This entry searches 12 point defects in crystals that contain carbon for a defect formation energy of 4.0 eV within 0.3 eV, calculating one candidate at a time by LDA in Quantum ESPRESSO. The following table collects the maximum shifts of a host atom of the candidates, taken from earlier calculations.

| candidate | crystal structure | defect | max. shift of a host atom (Å) |
|---|---|---|---|
| Si2GeC | R3m | F interstitial, cell of 29 atoms | 1.317 |
| Zr2AlC | P6_3/mmc | Al interstitial, cell of 33 atoms | 0.910 |
| ZrHfC2 | Pmmn | Zr vacancy, cell of 31 atoms | 0.098 |
| ZrC | zinc blende | O interstitial, cell of 33 atoms | 0.136 |
| Si2CO6 | C2 | H interstitial, cell of 37 atoms | 0.927 |
| VBC | P-6m2 | C vacancy, cell of 35 atoms | 0.176 |
| Hf2CN | P-3m1 | C vacancy, cell of 35 atoms | 0.126 |
| Ti4AlInC2 | P-6m2 | C vacancy, cell of 31 atoms | 0.067 |
| TiAlMoC | P-6m2 | Ti vacancy, cell of 31 atoms | 0.102 |
| Ti4CN3 | Pmmm | Ti vacancy (site 1 of 3), cell of 31 atoms | 0.067 |
| Si4Ge2SnC3 | R3m | C-on-Ge antisite (3-fold site), cell of 30 atoms | 0.342 |
| Ti2CN | R-3m | C-on-N antisite, cell of 28 atoms | 0.009 |

For point defects in crystals that contain carbon, earlier results show that a lower defect formation energy mostly comes with a larger maximum shift of a host atom. This guides my choice among the candidates.

The first candidate is the Zr vacancy in ZrHfC2, and its defect formation energy comes out as 9.6 eV. That is too high, so I turn to a crystal with a larger maximum shift of a host atom: the Al interstitial in Zr2AlC, whose maximum shift of a host atom is 0.910 Å. It gives -1.0 eV. Since the result lies below the target, I choose a candidate with a smaller maximum shift of a host atom. It is the C-on-Ge antisite in Si4Ge2SnC3 (0.342 Å), and the result is -0.9 eV. Too low. I therefore pick the Ti vacancy in TiAlMoC, whose maximum shift of a host atom is smaller at 0.102 Å, and obtain 4.6 eV. Drawing a straight line through the two latest results, I expect the target at a maximum shift of a host atom of roughly 0.128 Å. Among those left, the C vacancy in Hf2CN, at 0.126 Å, is nearest, and I obtain 0.9 eV. After five runs, I have not found a suitable crystal. The results and the search rule place the maximum shift of a host atom of the wanted crystal between 0.102 Å and 0.126 Å, and no candidate left untried lies in that interval. The nearest value I obtained was 4.6 eV, for the Ti vacancy in TiAlMoC.